**Si (P6_3/mmc): which share of Si replaced by Sn gave the lattice parameter c we were after**

What we set out to find was the share of Si replaced by Sn that brought the lattice parameter c of Si (P6_3/mmc) to 6.3374 Å within 0.0600 Å, using PET-OMAD-S calculations in UPET 0.3.1. Only the settings 0, 25, 50, 75 and 100 % are admissible for the calculations.

Our first try was at 75 %, which came out at 7.3248 Å. The value so far was too high. One point could not tell us the direction, so a second run at 25 % was needed, and it gave 6.6800 Å. The direction was right but the step was too short. The next run, further on at 0 %, gave 6.3279 Å. That fell inside the tolerance, and we were done after three runs. Interpolated between the runs, the exact value of 6.3374 Å sat at about 0.7 %.